## Finding the strain along [0001] under uniaxial stress that gives Zn3CdS4 (P3m1) a chosen band gap

This section searches for the strain along [0001] under uniaxial stress that brings the band gap of Zn3CdS4 (P3m1) to 2.63 eV, to within 0.01 eV, using GLLB-SC calculations in GPAW 26.7.0. The calculations start from structures that had been relaxed beforehand with PBE. The choice is limited to 0, +0.8, +1.6 and +2.4 %, since these are the only settings at which runs can be made.

The result of the first run, at 0 %, is 2.83 eV. The first run used a setting at one end of the available range, and its result was too high. Only settings on one side of it remain, so the next run uses +1.6 %, which gives 2.70 eV.

A straight line through the last two runs reaches the target at about +2.46 %. The nearest available setting is +2.4 %, which gives 2.63 eV. The target, 2.63 eV, is reached within the tolerance, so the search ends.

All runs from the preceding steps appear in the table below, kept in the order in which they were made.

```
strain (%)  band gap (eV)
0                    2.83
1.6                  2.70
2.4                  2.63
```